Target: a Debye temperature of 204 K ± 4 K for Cd3Se2S (Cmc2_1), by adjusting the share of Cd replaced by Mg. Calculations: MACE-MPA-0, MACE 0.3.16. Settings available for runs: 33.3, 66.7, 83.3 and 100 %. Intermediate values are not covered.

A first run at 100 % yields 280 K.
66.7 % is tried next and gives 236 K. It was the only direction left, because the first run used an extreme setting and its value was too high.
A straight line through the last two runs reaches the target at about 42 %. The nearest available setting is 33.3 %, which gives 206 K.
This meets the target of 204 K within tolerance, and the search ends after three runs in total.